Search among 10 crystals of three elements for a maximum zone-centre phonon frequency without LO shift of 756.49 cm⁻¹, within 10.00 cm⁻¹. Each candidate is calculated separately with PET-OMAD-S, using UPET. The table gives the bulk modulus of the candidates, taken from earlier calculations.

```
candidate          bulk modulus (GPa)
InCuSe2 (P3m1)                   55.7
CdSnSe2 (R-3m)                   59.5
Sc3InB (Pm-3m)                   75.1
AlAgO2 (P6_3/mmc)               165.0
MgZnSe2 (R3m)                    52.6
RbYAl8 (C2/m)                    56.1
Ga3In5Te8 (C2)                   23.2
In4SbAs3 (P3m1)                  49.4
Zn3Pt4Si3 (P2/m)                157.1
ZrHfC2 (P4/mmm)                 224.5
```

The choice is guided by earlier results for crystals of three elements: in these, a higher bulk modulus mostly comes with a higher maximum zone-centre phonon frequency without LO shift.

The search begins with RbYAl8, which gives 376.88 cm⁻¹.

The value is below the target. The next candidate, AlAgO2, has a higher bulk modulus of 165.0 GPa and yields 760.86 cm⁻¹.

This is the crystal that was looked for. The search took two runs.